### Finding the strain along [010] under uniaxial stress that sets the density of HfO2 (Pnma)

We look for the strain along [010] under uniaxial stress at which HfO2 (Pnma) has a density of 12.19 g/cm³, within 0.01 g/cm³. The runs use PBEsol in CP2K 2026.2. Calculations exist for -3, -2, -1 and 0 % and for no other settings.

Starting at 0 % yields 12.12 g/cm³. Because stretching a crystal usually lowers its density, a result that is too low calls for a move toward −2 %. That run gives 12.25 g/cm³. A straight line through the last two runs reaches the target near −1.1 %. The closest available setting is −1 %, which gives 12.19 g/cm³. This lies within the tolerance of the target. The search took three runs.